## Effective electron mass of crystals of four elements: locating a target value

Which of the 10 crystals of four elements has an effective electron mass of 0.451 mₑ, within 0.030 mₑ, is found by calculating candidates in turn with r2SCAN in GPAW. The table gives the band gap of the candidates, taken from earlier calculations.

| candidate | structure | band gap (eV) |
|---|---|---|
| YScAl2N4 | Cm | 1.460 |
| KNaNiF6 | F-43m | 2.429 |
| ZrHfPb2O6 | I4mm | 2.609 |
| Mg3Cd3Te5Se | P3m1 | 1.199 |
| Ba3HfSn2O9 | P4/mmm | 2.248 |
| Ba3AsPO8 | R3m | 5.254 |
| Cs2AgSbBr6 | Fm-3m | 1.110 |
| NaYCo4O8 | F-43m | 1.792 |
| Cd2Sn2AsP3 | C2 | 0.559 |
| Zn3SnSe2S2 | Cmm2 | 0.680 |

Earlier results for crystals of four elements show that those with a larger band gap mostly have a larger effective electron mass. This guides the choice of the next candidate.

We start with Cs2AgSbBr6. The result is 0.279 mₑ.

Since the value is below the target, we move to a larger band gap and take YScAl2N4, whose band gap is 1.460 eV. The result is 0.403 mₑ.

From the last two results, a straight line places the target near a band gap of 1.595 eV. Nearest among those left: NaYCo4O8 (1.792 eV). Result: 1.012 mₑ.

After three runs, the search stops here. The rule and the results so far place the band gap of the wanted crystal between 1.460 eV and 1.792 eV. No untried candidate has a band gap in that range. The closest value came from YScAl2N4, with 0.403 mₑ.